## In-plane stress of La2AlFeO6 (R-3) as a function of biaxial strain in the (0001) plane

For La2AlFeO6 (R-3), the biaxial strain in the (0001) plane that gives an in-plane stress of 4.09 GPa within 0.40 GPa is determined with CHGNet 0.3.0, using the chgnet package. Runs are restricted to -1.5, -0.75, +0.75 and +1.5 %.

The initial calculation is performed at -1.5 % and yields -4.60 GPa.

The value obtained so far is too low. Since more stretching needs more tensile stress, +0.75 % was run next, and 1.94 GPa was obtained.

A linear estimate from the last two runs places the target at about +1.49 %. The run is made at +1.5 %, the nearest available setting, and gives 4.13 GPa.

The tolerance is met, and the search is concluded after three runs.